# Search for a target longitudinal speed of sound among crystals of space group P4/mmm that contain tungsten

The aim is a crystal among 13 crystals of space group P4/mmm that contain tungsten whose longitudinal speed of sound is 5.340 km/s, within 0.090 km/s. The longitudinal speed of sound is obtained with r2SCAN in the unnamed code for one candidate after another. Earlier calculations give the volume per atom for every candidate, as listed below.

```
candidate  volume per atom (Å³)
TiWC2                     10.16
Nb5WMo4                   16.71
Al5CuWMo                  14.47
TiTaW2                    16.37
Ta2PtW                    16.68
AlCo2W                    12.00
Nb5Cr4W                   15.15
Al5AgWMo                  15.27
Ta2CuW                    15.93
TaAl5CuW                  14.93
NiW                       13.08
Ti2CoW                    14.64
TiIr2W                    14.89
```

Among crystals of space group P4/mmm that contain tungsten, a larger volume per atom has mostly gone with a lower longitudinal speed of sound in earlier results. The search uses this to pick the next candidate. A first calculation for TiTaW2 yields 4.569 km/s. The result falls short of the target. TiIr2W, whose volume per atom is smaller at 14.89 Å³, follows and gives 5.170 km/s. A straight line through the last two results puts the target at a volume per atom of about 14.47 Å³. Al5CuWMo comes nearest among those left, at 14.47 Å³, and gives 6.793 km/s. With the value too high, the next candidate is Ti2CoW, with a larger volume per atom (14.64 Å³). It yields 5.321 km/s. The crystal matches the target of 5.340 km/s. The search ends after four runs.